# Determination of the pressure that sets the static permittivity of Sc3GaO6 (R-3)

This section determines the pressure for which Sc3GaO6 (R-3) has a static permittivity of 17.7, with a tolerance of 0.1. The calculations were done with VASP 6.6.1 at the PBE level. Only the settings 0, 3, 6 and 12 GPa can be run.

The search starts at 0 GPa, with a result of 18.7. Run 1 was made at an extreme setting. Its result exceeds the target, which leaves the settings on one side as the only candidates. 3 GPa follows and yields 17.7. The result is within the tolerance, so no further runs are needed. Total: two runs.